Finding the pressure at which RbZr2InO6 (I-42m) reaches a target volume per atom

Which pressure gives RbZr2InO6 (I-42m) a volume per atom of 13.22 Å³? We accept results within 0.03 Å³. The calculations use VASP with PBE. We can only run the calculation at 0, 2, 4 and 6 GPa. No other settings are available.

The first setting is 0 GPa. It gives 13.74 Å³. So far the result is too high. Because pressure lowers the volume per atom, the next setting is 2 GPa. It gives 13.56 Å³. By a straight line through the last two runs, the target lies near 5.8 GPa. The nearest setting is 6 GPa. It yields 13.23 Å³. This meets the target. The search is over after three runs.